**Pressure needed to reach a target elastic constant C11 in KBr (rock salt)**

The task is to find the pressure at which KBr (rock salt) has an elastic constant C11 of 104 GPa, to within 3 GPa. The calculations use PBEsol in VASP 6.6.1. For this question, results exist at 0, 1.5, 3 and 6 GPa only.

At 0 GPa, the starting point, the result is 37 GPa.

Run one used an extreme setting and fell short of the target. With only one direction left to try, 1.5 GPa came next and gave 55 GPa.

The last two results, joined by a straight line, reach the target at about 5.6 GPa. Taking the nearest available setting, 6 GPa, gives 104 GPa.

This meets the target within the tolerance, and the search stops after three runs.